### Choosing the strain along [001] under uniaxial stress that gives TaFeSe2O2 (P2/m) its target uniaxial stress

Problem: at which strain along [001] under uniaxial stress does the uniaxial stress of TaFeSe2O2 (P2/m) reach 0.93 GPa, to within 0.10 GPa? This is answered by calculations with PBEsol in VASP 6.6.1. The runs are restricted to -1.5, -0.75, +0.75 and +1.5 %, and no other settings are available.

Starting at -1.5 %, the calculation gives -1.37 GPa. The current result is too low. Given that more stretching needs more tensile stress, -0.75 % is the sensible next choice, and it yields -0.73 GPa. A straight line through the two latest results meets the target near +1.20 %, so the next run is at +1.5 %: 1.29 GPa. A linear estimate from the last two runs puts the target near +1.10 %. We take the closest setting, +0.75 %, and obtain 0.61 GPa. Between the neighbouring settings +0.75 % and +1.5 % the result passes 0.93 GPa, but neither comes within the tolerance. The best available is +0.75 %, giving 0.61 GPa. Drawing a straight line between the two results, the target would be reached at about +1.10 %.

The table below lists every run described above, in the order in which it was carried out.

```
strain (%)  uniaxial stress (GPa)
-1.5                        -1.37
-0.75                       -0.73
1.5                          1.29
0.75                         0.61
```